A target electron affinity among films that contain tellurium

Among 9 films that contain tellurium, one with an electron affinity of 3.459 eV is sought, within 0.030 eV. The electron affinity comes from WC runs in Quantum ESPRESSO 7.5, one candidate after the other. All geometries come from an earlier relaxation with PBE. From earlier calculations, the band gap is known for every candidate:

```
candidate          crystal structure                    film  band gap (eV)
Al4TeSeC2(11-20)                   –  7 Å, Se at the surface            0.9
PtTe2(10-10)               CdI2 type                   3.5 Å            0.4
SnPbTeS(010)                      Cm                   6.6 Å            0.5
Al2TeC(11-20)                      –  7 Å, Te at the surface            0.8
Cd2HgTe3(100)                  I-4m2                   4.7 Å            1.5
MgTe(10-10)                 wurtzite                   8.0 Å            2.4
CdPbTeSe(11-20)                  R3m                   6.5 Å            1.6
Bi2Sb2Te3Se3(010)                 Cm                   8.4 Å            1.1
MgCd2Te3(11-20)                 P3m1                   9.3 Å            1.7
```

Earlier results for films that contain tellurium show that those with a larger band gap mostly have a smaller electron affinity. This guides the choice of candidate. Bi2Sb2Te3Se3(010) comes first. Its electron affinity is 4.142 eV. Too high. Next comes MgCd2Te3(11-20), with a larger band gap of 1.7 eV. Result: 3.867 eV. The last result is too high. A larger band gap points to MgTe(10-10) (2.4 eV), which gives 3.438 eV. A match. Search finished after three runs.